The aim is the biaxial strain in the (0001) plane at which WMoS4 (P-6m2) has an in-plane stress of -1.38 GPa, within 0.30 GPa. Runs with PET-OMat-S+D3(BJ) in UPET are used to find it. Runs are available only at -1, -0.5, +0.5 and +1 %.

The run at +0.5 % comes first and gives 1.27 GPa.

So far the value was too high. The next setting, -0.5 %, lies on the side indicated by the fact that more stretching needs more tensile stress. Its result was -1.43 GPa.

The value is close enough to the target, so no further run is needed. The search took two runs.